Goal: which of 16 crystals of space group R3m has a minimum direct gap of 2.706 eV, within 0.100 eV? Minimum direct gap calculated one candidate at a time, with HSE06@PBE in GPAW. Crystal structures: relaxed with LDA first. The values here were calculated on those.

Known mean atomic mass for each candidate:

```
candidate,mean atomic mass (u)
B2PN,16.7
ZnCdSe2,83.9
Mg2SeS,39.9
NaCNO,16.3
MgZnSe2,61.9
CdPbSe2,119.4
MgHgSe2,95.7
NaYAsBr,66.7
Al2AsP,40.0
SrCaPt3O8,64.7
MgHgS2,72.3
MgSnTeS,75.7
BaCaPt3O8,68.5
HgPbS2,118.0
CaMgPt3O8,59.8
GaBSbAs,69.3
```

Earlier results on crystals of space group R3m: as the mean atomic mass rises, the minimum direct gap mostly falls. A higher mean atomic mass usually means a smaller minimum direct gap. This guides which candidate to try.

1. ZnCdSe2 first. Result: 1.701 eV.
2. This is below the target, so a crystal with a lower mean atomic mass is next: CaMgPt3O8, with 59.8 u. It gives 3.265 eV.
3. Linear estimate for mean atomic mass: 68.4 u. BaCaPt3O8 is closest among those left, with 68.5 u. Value 2.309 eV.
4. From the last two results, a straight line points to a mean atomic mass of about 64.9 u. Ran SrCaPt3O8 (64.7 u): 2.738 eV.

That matches the target of 2.706 eV. This is the crystal we looked for.